Using UPET 0.3.1 and PET-OMat-S, a series of runs was performed on GaInSbAs (Pmm2) to locate the biaxial strain in the (010) plane at which its in-plane stress equals −0.71 GPa within 0.10 GPa. The available settings are limited to -1.5, -0.75, +0.75 and +1.5 %.

Starting at −1.5 %, the calculation returns −1.49 GPa. The result up to this point is too low. Given that more stretching needs more tensile stress, the setting −0.75 % is taken next, and it gives −0.74 GPa. At −0.75 %, the result of −0.74 GPa is close enough to −0.71 GPa, and the search is complete.